Finding the strain along [100] under uniaxial stress that gives TiTaC2 (P4/mmm) a desired Fermi velocity

To find out which strain along [100] under uniaxial stress gives TiTaC2 (P4/mmm) a Fermi velocity of 6.87 ×10⁵ m/s, within 0.01 ×10⁵ m/s, we carry out a series of PBE calculations in SIESTA. Calculations are available only at the following settings: 0, +0.8, +1.6 and +2.4 %.

The first run, at 0 %, gives 6.96 ×10⁵ m/s. Starting at the limit of the range, the first run gave too high a value. The remaining settings all lie on one side of it. Of these, +0.8 % comes next. Its run gives 6.93 ×10⁵ m/s.

A linear estimate from the last two points puts the target near +2.40 %, so we run at +2.4 %, the closest setting, and obtain 6.87 ×10⁵ m/s. The result lies within the tolerance of the target value, so no further runs are needed.

To summarise the procedure, the runs are set out below in the order in which they were carried out.

| strain (%) | mean Fermi velocity (×10⁵ m/s) |
|---|---|
| 0 | 6.96 |
| 0.8 | 6.93 |
| 2.4 | 6.87 |